**Finding the pressure that gives Sc2Hf2InN5 (R-3m) a chosen lattice parameter a**

Suppose we need the lattice parameter a of Sc2Hf2InN5 (R-3m) to be 3.202 Å, within 0.003 Å. We find the pressure that achieves this by calculating with r2SCAN in VASP 6.6.1 at one setting after another. Keep in mind that the search is limited to the settings 0, 3, 6 and 12 GPa, because runs can only be carried out at these.

We begin at 0 GPa and obtain 3.220 Å. The result so far is too high. Since pressure usually shortens the lattice parameters, the next setting should lie on the side that corrects this, so we ran 6 GPa, which gave 3.189 Å. The last two runs define a straight line, and it meets the target at about 3.5 GPa. Since 3 GPa is the nearest setting we can use, we run there and find 3.204 Å. This meets the target within the tolerance, and the search stops here. All together, three runs were made.